We screen 11 films with (110) faces that contain oxygen for an ionisation energy of 7.01 eV, with a tolerance of 0.10 eV. Each calculation uses r2SCAN in VASP and treats a single candidate. The table gives the mean nearest-neighbour distance of the candidates, taken from earlier calculations.

```
candidate,crystal structure,film,mean nearest-neighbour distance (Å)
Nb2O5(110),C2/m,11.0 Å,1.8401
TaAlO4(110),I4_1md,9.2 Å,1.8681
LaVO4(110),I4_1/amd,5.3 Å,1.8249
BiVO4(110),I4_1/amd,7.7 Å,1.8180
TaRhO4(110),I4_1md,9.5 Å,1.9225
Cd2Sn3O8(110),C2/m,10.9 Å,2.0582
ZrO2(110),I4_1/amd,7.1 Å,2.0013
SnO2(110),rutile,6.8 Å,2.0088
BaO2(110),I4/mmm,16.0 Å,1.8892
GeO2(110),I-42d,9.0 Å,1.7155
Ag4WO4(110),I4/mmm,9.9 Å,2.0859
```

The choice of candidates follows a trend in earlier results for films with (110) faces that contain oxygen. There, a larger mean nearest-neighbour distance mostly comes with a lower ionisation energy.

Our first candidate, SnO2(110), yields 8.08 eV.

Since the value is above the target, we try Ag4WO4(110), with a larger mean nearest-neighbour distance of 2.0859 Å. This gives 4.91 eV.

A straight line through the last two results puts the target at a mean nearest-neighbour distance of about 2.0348 Å. Among the remaining candidates, Cd2Sn3O8(110) comes nearest, at 2.0582 Å. It gives 6.96 eV.

The target, 7.01 eV, is thus met by this crystal. In total the search took three runs.